Screening crystals that contain gallium by band gap

The question is which of 13 crystals that contain gallium reaches a band gap of 4.244 eV, to within 0.200 eV. Each candidate is calculated separately with WC, using SIESTA 5.4.2. The structures used here are not relaxed with the same method. They were relaxed earlier with PBE.

Below, the candidates are listed together with their mean atomic mass, which is known beforehand.

| candidate | structure | mean atomic mass (u) |
|---|---|---|
| La3Mg3Ga2Tl | P-6 | 92.61 |
| Al3Ga3AsP5 | Pmm2 | 43.33 |
| Ga2InAs2P | P3m1 | 72.51 |
| Al2GaInO6 | R3 | 33.45 |
| GaAlP2 | R3m | 39.66 |
| GaBP2 | P3m1 | 35.62 |
| Ga3PN2 | Cmc2_1 | 44.69 |
| Al2GaSbN2 | P2_1 | 45.58 |
| Ga4W | Immm | 92.55 |
| GaAlSb2 | R3m | 85.06 |
| Mn2GaAg4Sn | R-3m | 91.22 |
| Al3GaO6 | R3 | 24.67 |
| Al2Ga3P5 | R3m | 41.80 |

Earlier results for crystals that contain gallium show that those with a higher mean atomic mass mostly have a smaller band gap. This rule guides the choice of the next candidate.

First, Al2Ga3P5 is calculated. The result is a band gap of 1.417 eV. The value is short of the target, so a crystal with a lower mean atomic mass comes next. For Al3GaO6, with 24.67 u, the result is 4.445 eV. From the last two results, a straight line points to a mean atomic mass near 25.81 u. Al2GaInO6 is nearest among those left, with 33.45 u, and gives 2.854 eV. The search ends here without a match. From the results so far and the rule that guided the search, the wanted crystal should have a mean atomic mass between 24.67 u and 33.45 u. None of the untried candidates falls in that range. The closest result was that of Al3GaO6, at 4.445 eV.